## Screening crystals of space group Amm2 by maximum zone-centre phonon frequency without LO shift

Using SevenNet-0 in SevenNet 0.13.0, we calculate the maximum zone-centre phonon frequency without LO shift of candidates from a set of 10 crystals of space group Amm2, one at a time, until one lies within 20.00 cm⁻¹ of 279.31 cm⁻¹.

Each candidate comes with a known mean atomic mass, listed below.

```
candidate	mean atomic mass (u)
BaCaSn2O6	51.08
FeNi2MoP2	55.19
Zr2GaTlO6	55.25
In4SbP3	84.25
Sr3ZnHF7	38.52
NaLaZr2O6	44.03
VWO5	44.97
Nb4Cr4CN3	52.80
KScHf2O6	53.70
GeSiO3	29.74
```

Within crystals of space group Amm2, earlier results link the two properties. Crystals with a higher mean atomic mass mostly have a lower maximum zone-centre phonon frequency without LO shift, and we pick the next candidate with this in mind. We start with Zr2GaTlO6, which gives 839.56 cm⁻¹. We are above the target. The next crystal, In4SbP3, has a higher mean atomic mass (84.25 u) and gives 283.57 cm⁻¹. This is the one we were looking for, found after two runs.